For Mg2TiGeO6 (R3), we look for the strain along [0001] under uniaxial stress that gives a transverse strain of -0.199 % within 0.020 %. The transverse strain is calculated with LDA, using VASP 6.6.1. For this question, the set of allowed settings is fixed: -1, -0.5, +0.5 and +1 %.

The first setting tried is -0.5 %, which gives 0.102 %. At this point the result is too high. It is known that a crystal that is stretched in one direction usually shrinks across it. Applying this, the next setting is +1 %, and the run gives -0.198 %. This result is within the tolerance, and the search ends after two runs.